### Screening films with (10-10) faces that contain nitrogen for a desired electron affinity

The question considered here is which of 9 films with (10-10) faces that contain nitrogen reaches an electron affinity of 2.61 eV to within 0.08 eV. Calculations in GPAW with HSE06@PBE address it, candidate by candidate. The calculations were performed on crystal structures that had first been relaxed with PBEsol.

The following table lists the band gap of the candidates, taken from earlier calculations.

```
candidate          crystal structure                     film  band gap (eV)
Ga5InN6(10-10)                  P31m                    4.9 Å           2.34
GaN(10-10)                  wurtzite                   11.0 Å           2.83
AlIn3N4(10-10)                     –  12 Å, Al at the surface           1.13
Li3N(10-10)                   P6/mmm                   15.6 Å           1.87
AlIn5N6(10-10)                  P31m                   15.6 Å           1.35
Ga4InN5(10-10)                     –  14 Å, In at the surface           1.58
Ga4BN5(10-10)                      –   14 Å, B at the surface           3.19
AlGa3In2N6(10-10)               P31m                   14.8 Å           2.40
Al3GaIn2N6(10-10)                  –   9 Å, In at the surface           2.09
```

As earlier results for films with (10-10) faces that contain nitrogen show, those with a larger band gap mostly have a smaller electron affinity, and this relationship informs the order in which candidates are examined. For Li3N(10-10), the first crystal considered, the electron affinity comes out as 1.74 eV. Since the result falls short of the target, the next candidate is chosen with a smaller band gap. This is AlIn3N4(10-10), with a band gap of 1.13 eV, and its calculation yields 4.78 eV. A linear estimate from the last two results puts the target near a band gap of 1.66 eV. The closest remaining candidate is Ga4InN5(10-10) (1.58 eV), which yields 3.98 eV. Judging from the results and the rule that guided the search, the wanted crystal should have a band gap between 1.58 eV and 1.87 eV. Since no untried candidate falls in this range, the search stops at this point. In all, three runs were made. The closest was Li3N(10-10), at 1.74 eV, compared with a target of 2.61 eV.